The task was to set the biaxial strain in the (111) plane so that Si (diamond) had a volume per atom of 20.26 Å³, within 0.02 Å³. Calculations with revTPSS in VASP 6.6.1 answered it. Runs were possible only at 0, +0.5, +1 and +1.5 %.

First we tried 0 %. That gave 20.10 Å³. So far the result was too low. It is known that stretching a crystal usually gives it more volume. That pointed to +1 % as the next setting. The run gave 20.42 Å³. A linear estimate put the target at about +0.50 %. The next run used +0.5 %, the nearest setting. Result: 20.26 Å³. The target was 20.26 Å³, and this result fell within the tolerance. The search ended.